Finding the strain along [100] under uniaxial stress at which Ga2InSb2As (I-4m2) has a desired volume per atom

This study addressed the strain along [100] under uniaxial stress required for a volume per atom of 28.814 Å³ in Ga2InSb2As (I-4m2), within 0.010 Å³. The volume per atom was calculated with r2SCAN using VASP 6.6.1. Only the settings -0.5, 0, +0.5 and +1 % were available for the calculations.

The first run, at 0 %, gave 28.749 Å³. The next step followed from the fact that stretching a crystal usually gives it more volume. Given that the value so far was too low, +0.5 % was evaluated and produced 28.808 Å³. With this value within the tolerance, the search ended.